# Selecting one of the crystals of space group P-3m1 by its bulk modulus

Among 14 crystals of space group P-3m1, one was sought whose bulk modulus came to 64.22 GPa, to within 2.00 GPa. The candidates were calculated one by one with r2SCAN+rVV10, using VASP.

Values of the mean nearest-neighbour distance, known for each candidate from earlier work, are given in the table below.

| candidate | mean nearest-neighbour distance (Å) |
|---|---|
| HfTiS4 | 2.48 |
| MgH2O2 | 1.19 |
| MoSeS | 2.45 |
| HfSnS4 | 2.55 |
| CdH2O2 | 1.24 |
| Pb3Te2Se | 3.17 |
| MnH2O2 | 1.21 |
| SiH | 1.49 |
| Cd3Te2Se | 2.94 |
| HfSnSe4 | 2.69 |
| Hf2Se3S | 2.61 |
| HC | 1.11 |
| CaH2O2 | 1.25 |
| NiH2O2 | 1.19 |

For crystals of space group P-3m1, earlier work had found that the bulk modulus tended to be lower when the mean nearest-neighbour distance was larger. This served as a guide in choosing candidates.

A first calculation, for HfSnS4, gave a bulk modulus of 38.17 GPa. As the value was below the target, CaH2O2 was calculated next, having a smaller mean nearest-neighbour distance, 1.25 Å. It gave 45.27 GPa. Too low a value led to MgH2O2, whose mean nearest-neighbour distance of 1.19 Å was smaller. The calculation gave 64.23 GPa. This crystal was therefore the one sought, and the search ended after three runs.